### TiTaMoC3 (P3m1): density controlled by strain along [0001] under uniaxial stress

A series of r2SCAN calculations with GPAW was used to identify the strain along [0001] under uniaxial stress at which the density of TiTaMoC3 (P3m1) comes to 9.56 g/cm³, within 0.01 g/cm³. Calculations are available only at the following settings: -3, -2, -1 and 0 %.

The first setting, 0 %, gives a value of 9.47 g/cm³. It is known that stretching a crystal usually lowers its density. As the value so far was too low, the search moved to −1 %, where the result was 9.51 g/cm³. A linear estimate from the last two results places the target near −2.3 %. At the closest available setting, −2 %, we obtain 9.56 g/cm³. The tolerance is thus satisfied, and the search terminates after three runs.